The question was at which thickness of a film with (100) faces the density of states near the Fermi level of WMoSi2Ge2 (C2/m) reaches 0.429 states/eV per atom, within 0.030 states/eV per atom. We answered it with PBEsol calculations in FLEUR. The possible settings were 4, 8, 12 and 16 Å, and runs were restricted to these.

The first run, at 8 Å, gave 0.648 states/eV per atom. Too high. With only one point the direction was unclear, so we ran a second calculation at 4 Å, which gave 1.008 states/eV per atom. This moved away from the target. We went to the other side, to 16 Å, and got 0.435 states/eV per atom. That met the target: 16 Å, with 0.435 states/eV per atom, after three runs.